The aim is the biaxial strain in the (001) plane giving Y2AlSi2 (Immm) a density of 4.387 g/cm³, within 0.009 g/cm³, found by PBEsol calculations in VASP. The computed data cover only the settings -0.75, 0, +0.75 and +1.5 %.

Run one, at 0 %, gives 4.368 g/cm³.
With the current value too low, the search moves to -0.75 %, because stretching a crystal usually lowers its density. This setting gives 4.414 g/cm³.
The target of 4.387 g/cm³ falls between the results of the neighbouring settings -0.75 % and 0 %, and the search ends without a setting that meets it. Linear interpolation suggests about -0.31 %. Of the two, 0 % is closer, with 4.368 g/cm³.